### Finding the biaxial strain in the (11-20) plane that gives K2TaNbO6 (R3m) the wanted mean nearest-neighbour distance

I wanted to find the biaxial strain in the (11-20) plane at which K2TaNbO6 (R3m) had a mean nearest-neighbour distance of 2.1042 Å, to within 0.0050 Å, and ran LDA calculations in SIESTA to find it. I was limited to runs at -4.5, -3, -1.5 and 0 %, so no intermediate settings were tried.

Starting at 0 %, I got 2.1253 Å. The result so far was too high, and stretching a crystal usually moves its atoms apart. That pointed to -1.5 % as the next setting, which gave 2.1011 Å. That matched the target of 2.1042 Å within the tolerance, so I stopped.